For AlF3 (ReO3 type), the biaxial strain in the (001) plane is sought at which the band gap equals 7.383 eV within 0.030 eV. All runs use LDA in Quantum ESPRESSO 7.5. Calculations are available only at the following settings: -2, -1, 0, +1 and +2 %.

The first run, at 0 %, gives 7.560 eV. Too high, and with only one point the trend is unknown. A run at +2 % gives 7.215 eV. Drawing a straight line through the two latest results puts the target near +1.0 %. At +1 %, the nearest setting, the result is 7.391 eV. That result meets the target of 7.383 eV within the tolerance, so no further runs are needed.